Among 11 crystals that contain aluminium, we want the one that reaches a formation energy of -0.4989 eV/atom, within 0.0200 eV/atom. We compute the formation energy with LDA in SIESTA 5.4.2, one crystal after another. We know the mean nearest-neighbour distance of every candidate from earlier calculations. The table shows them.

| candidate | mean nearest-neighbour distance (Å) |
|---|---|
| AlNi2 (I4/mmm) | 2.4035 |
| TaAlRu2 (Heusler) | 2.6349 |
| Al6Ga2Te3Se5 (Pm) | 2.4995 |
| Zr2HfTi3Al2Ni (Amm2) | 2.6393 |
| AlIn4P5 (R3m) | 2.4773 |
| Al2BiAs (P-4m2) | 2.5514 |
| AlGaSbP (Pmm2) | 2.4534 |
| AlIn6As3P4 (R3m) | 2.5219 |
| AlIn4N5 (R3m) | 2.0630 |
| Al2O3 (R-3) | 1.8345 |
| Zn2AlAgS4 (I-42m) | 2.2987 |

If we look at earlier results for crystals that contain aluminium, a larger mean nearest-neighbour distance mostly comes with a higher formation energy. We choose the next candidate with that in mind.

1. We try Zr2HfTi3Al2Ni first and find -0.2823 eV/atom.
2. That is too high, so we pick a crystal with a smaller mean nearest-neighbour distance: Al2BiAs, at 2.5514 Å, which gives -0.1550 eV/atom.
3. For Al2BiAs, the value drifts away from the target, which tells us mean nearest-neighbour distance is not the only thing that counts. We carry on with the search. Since we're above the target, we try AlIn4P5, with its smaller mean nearest-neighbour distance of 2.4773 Å. It gives -0.2715 eV/atom.
4. We take a linear estimate through the last two results: a mean nearest-neighbour distance of about 2.3327 Å. The best match left is Zn2AlAgS4, at 2.2987 Å, which gives -0.8581 eV/atom.
5. The linear estimate from our last two results points to a mean nearest-neighbour distance of about 2.4081 Å. We take AlNi2, nearest at 2.4035 Å, and get -0.4945 eV/atom.

That matches what we want, so this crystal is our answer.